### Finding the share of Al replaced by B that gives AlN (wurtzite) a target transverse speed of sound

The question is at which share of Al replaced by B the transverse speed of sound of AlN (wurtzite) reaches 7.122 km/s, within 0.200 km/s. I approached it with PBEsol calculations in VASP. Runs are possible at 0, 50, 75 and 100 % and at no other settings.

At 75 %, the calculation gives 8.041 km/s. That is too high, and a single run does not show which way to go, so the next run was at 100 %. It gave 10.546 km/s.

This took the value further from the target. A run on the other side, at 50 %, gave 7.007 km/s. This agrees with 7.122 km/s within the tolerance, so no further runs are needed.